The task was to find the pressure that brought the band gap of LaBr3 (P6_3/m) to 5.59 eV, within 0.01 eV. Each run was an HSE06@PBE calculation done in GPAW 26.7.0. Before these calculations, the crystal structures had been relaxed with r2SCAN. We restricted ourselves to 0, 1, 2 and 3 GPa, because no calculations could be carried out at any other setting.

As a starting point we chose 0 GPa. The result was 5.39 eV. We had started at one end of the range, and the result there was already too low. Because no setting lay further out on that side, the search could only continue in the other direction. The next run used 1 GPa and returned 5.47 eV. The value moved toward the target but did not reach it. We went further to 2 GPa, which gave 5.53 eV. A straight line through the last two runs reached the target at about 3.0 GPa. The nearest setting available was 3 GPa, which gave 5.59 eV. The value lay within the tolerance, and the search was complete after four runs.